Tuning the band gap of Ga2O3 (R-3c) by biaxial strain in the (10-10) plane

Using PBEsol in the unnamed plane-wave code, we search for the biaxial strain in the (10-10) plane that gives Ga2O3 (R-3c) a band gap of 2.850 eV, within 0.020 eV. The settings available for the runs were -3.6, -2.4, -1.2 and 0 %, and no others.

We start at 0 %, which gives 2.696 eV. Because the starting setting was already at the edge of the range, a result that is too low leaves the search with only one direction to move in. Trying -2.4 % next gives 2.899 eV. With the target between the results at -2.4 % and 0 %, -1.2 % is the natural next choice. It gives 2.816 eV. Neither -2.4 % nor -1.2 % brings the result within the tolerance, although the target of 2.850 eV lies between the two, and no setting sits between them. The best we can do is -1.2 %, which gives 2.816 eV. Drawing a straight line between the two results, the target would be reached at about -1.7 %.